### Searching crystals of space group Cm for a target minimum direct gap

Which of 9 crystals of space group Cm has a minimum direct gap of 2.513 eV, within 0.070 eV? We calculate the minimum direct gap with PBE in VASP 6.6.1, one candidate at a time.

The table lists the formation energy of every candidate, taken from earlier calculations.

| candidate | formation energy (eV/atom) |
|---|---|
| Na2TaNbO6 | −2.59 |
| Zn2HgPbTe4 | −0.30 |
| Zn3CdSeS3 | −0.73 |
| Ga3As2P | −0.36 |
| LiAgN2O4 | −0.53 |
| Mg3HgS4 | −1.09 |
| Y2Al3GaN6 | −1.15 |
| Cd7HgSe2S6 | −0.56 |
| Ca2Mg4Bi3As | −0.63 |

The choice follows a trend seen in earlier results for crystals of space group Cm. Those with a higher formation energy mostly have a smaller minimum direct gap. The search begins with LiAgN2O4, whose minimum direct gap is 1.549 eV. The value is too low. Next comes Y2Al3GaN6, with a lower formation energy of −1.15 eV/atom, and it gives 2.269 eV. That is too low, so the next candidate has a lower formation energy: Na2TaNbO6, at −2.59 eV/atom. It gives 2.496 eV. The result matches the target of 2.513 eV within the tolerance. This is the crystal the search looks for.